We ask what strain along [001] under uniaxial stress brings the transverse strain of K2PtCl4 (P4/mmm) to −0.32 %, allowing a deviation of 0.03 %. The answer is sought through calculations with vdW-DF-cx in SIESTA 5.4.2. At our disposal are runs at the settings -1.5, -0.75, +0.75 and +1.5 % and at no others, and it is within this set that the answer has to be found.

A first calculation at −0.75 % yields 0.20 %. It is known that a crystal that is stretched in one direction usually shrinks across it. With the current value too high, this fixes the side on which the search must continue, and the run with +1.5 % returned −0.30 %. With this value inside the tolerance, the search comes to an end.